This section determines which biaxial strain in the (001) plane brings the density of Al4Sb3P (P-43m) to 3.919 g/cm³ within 0.008 g/cm³, using PBEsol in VASP 6.6.1. Calculations are available only at -3, -2, -1 and 0 %.

The initial run is made at 0 % and gives 3.898 g/cm³. So far the value is too low. It is known that stretching a crystal usually lowers its density. The next run accordingly used -2 % and obtained 3.980 g/cm³. Since the results at -2 % and 0 % bracket the target, -1 % is chosen next. The value there is 3.938 g/cm³. The neighbouring settings -1 % and 0 % give results on either side of 3.919 g/cm³, both outside the tolerance. No setting in the search satisfies it. The best available is -1 %, with 3.938 g/cm³, while a linear estimate puts the target at about -0.5 %.

All runs described in this section are collected in the following table, in the order in which they were performed.

\begin{tabular}{lr}
\hline
strain (\%) & density (g/cm³) \\
\hline
0 & 3.898 \\
-2 & 3.980 \\
-1 & 3.938 \\
\hline
\end{tabular}